The aim is to find the biaxial strain in the (111) plane at which NaI (rock salt) has a strain normal to the plane of -0.5 %, to within 0.1 %. Calculations were performed with PBEsol using Quantum ESPRESSO 7.5. The search is restricted to the computed settings, namely -1, -0.5, +0.5 and +1 %.

The first run, at -0.5 %, gives 0.5 %.

As a crystal that is stretched in a plane usually gets thinner across it, and the value obtained so far was too high, the search continued with +0.5 %. The result was -0.5 %. With this result the target of -0.5 % is met within the tolerance, and the search ends.